The question is which pressure gives Sc2TiPbO6 (R32) a lattice parameter c of 14.1031 Å, with a tolerance of 0.0200 Å. PET-MAD-S 1.6+D3(BJ) calculations in UPET settle it. Only the settings 0, 3, 6 and 9 GPa are available for calculation, and no values in between can be run.

At 6 GPa, the first calculation gives 13.7434 Å. It is known that pressure usually shortens the lattice parameters. Because the current value is too low, the next run used 3 GPa and obtained 13.9055 Å.

Drawing a straight line through the last two results puts the target near −0.7 GPa. The run at 0 GPa, the nearest setting, gives 14.0913 Å. Since the result is within the tolerance, the search ends.